Using LDA in SIESTA, we look for the shear strain between [100] and [001] that brings the mean nearest-neighbour distance of MnW (Cmmm) to 2.4868 Å, allowing a tolerance of 0.0020 Å. It should be kept in mind that the calculations were restricted to 0, +1.12, +2.25 and +3.38 %.

Starting at +2.25 %, the result is 2.5011 Å. Being above the target, this result calls for a second run to fix the direction. At 0 %, the value is 2.5287 Å. From a linear estimate based on the last two runs, the target should lie near +3.4 %. A run at the nearest available setting, +3.38 %, gives 2.4874 Å. This meets the target of 2.4868 Å within the tolerance, which concludes the search after three runs.